Formation energy as a selection criterion for crystals that contain titanium

The aim is to identify which of 12 crystals that contain titanium has a formation energy of −0.5653 eV/atom within 0.0900 eV/atom. Candidates are calculated one after another with PBE in SIESTA 5.4.2.

The volume per atom of each candidate, known from earlier calculations, is listed below.

| candidate | volume per atom (Å³) |
|---|---|
| HfTiW2O8 (Pmmm) | 11.63 |
| TiNbCr2N2 (P4mm) | 10.91 |
| Ti6TaNbSi8 (Cmmm) | 15.10 |
| HfTiN (Cmmm) | 14.04 |
| TiAl2Ni (I4/mmm) | 14.23 |
| TiNbCu2 (P-6m2) | 14.99 |
| Zr2TiN3 (P-3m1) | 11.38 |
| Ti3Al4 (C2/m) | 16.40 |
| Ti3Ta3Al2 (R32) | 17.19 |
| Ti3CoSi4 (Pm) | 14.21 |
| TiNbMo2O8 (Cmm2) | 11.34 |
| TiVC2 (R-3m) | 9.58 |

The choice of candidates is guided by earlier results for crystals that contain titanium, in which a larger volume per atom mostly goes with a higher formation energy.

For HfTiW2O8, the first candidate, the calculated formation energy is −2.5676 eV/atom. A larger volume per atom is sought in the next candidate because the last result lies below the target. This leads to Ti3Ta3Al2, with 17.19 Å³, which gives −0.1673 eV/atom. Drawing a straight line through the last two points, the target should sit near a volume per atom of 16.27 Å³. Ti3Al4 is nearest among those left, with 16.40 Å³, and comes out at −0.2676 eV/atom. A linear estimate from the last two results places the target near a volume per atom of 14.06 Å³. The closest remaining candidate is HfTiN, at 14.04 Å³, which yields −1.3979 eV/atom. From the last two results, a linear estimate points to a volume per atom of roughly 15.78 Å³. Among those left, Ti6TaNbSi8 is closest with 15.10 Å³. It returns −0.4775 eV/atom. The target is met by Ti6TaNbSi8, with a value of −0.4775 eV/atom. The search required five runs.